Screening of crystals that contain molybdenum for Young's modulus

Which of 11 crystals that contain molybdenum has a Young's modulus of 244.8 GPa, within 20.0 GPa? The Young's modulus is calculated for one candidate at a time with PBE in the unnamed plane-wave code. From earlier calculations, the candidates have the following volumes per atom.

\begin{tabular}{lr}
\hline
candidate & volume per atom (Å³) \\
\hline
TiIn2MoO6 (P4/mmm) & 12.5 \\
CuAg2Mo2 (I4mm) & 15.6 \\
MoN (WC type) & 10.2 \\
NbMo5 (P2/m) & 16.1 \\
AlWMo2N4 (Cm) & 12.5 \\
NbMoN2 (P-3m1) & 10.5 \\
In2MoO6 (P4\_2/mnm) & 12.7 \\
WMoSi2Ge2 (Cmmm) & 14.5 \\
CsScWMoO8 (P3m1) & 21.1 \\
CsLiMoO4 (F-43m) & 22.1 \\
InMo (CsCl type) & 18.2 \\
\hline
\end{tabular}

In earlier results for crystals that contain molybdenum, those with a larger volume per atom mostly showed a lower Young's modulus. Candidates are chosen with this in mind.

The first calculation, of CsScWMoO8, yields 37.1 GPa.

To raise the result, CuAg2Mo2, with a smaller volume per atom of 15.6 Å³, is calculated next: 146.6 GPa.

The last two results, joined by a straight line, point to a volume per atom near 10.7 Å³. Among those left, NbMoN2 at 10.5 Å³ is closest, and it gives 512.8 GPa.

A straight line through the last two results puts the target at a volume per atom of about 14.2 Å³. Of those left, WMoSi2Ge2 comes nearest (14.5 Å³) and gives 375.0 GPa.

The results so far and the search rule place the sought crystal at a volume per atom between 14.5 Å³ and 15.6 Å³, but none of the remaining candidates falls in this range. The closest result, 146.6 GPa, was obtained for CuAg2Mo2.